The aim is to find the biaxial strain in the (100) plane at which the volume per atom of ZrHf2TeSe5 (Cm) reaches 25.62 Å³, within 0.09 Å³. This is determined by calculations with PBE+D3(BJ) in VASP 6.6.1. Runs can be carried out at -3, -1.5, 0, +1.5 and +3 % and at no other settings.

Starting at 0 % gave 25.14 Å³. Because stretching a crystal usually gives it more volume, a result that is too low indicates on which side the next setting lies. +1.5 % was therefore run, giving 25.59 Å³. This is within the tolerance of the target, and the search was ended after two runs.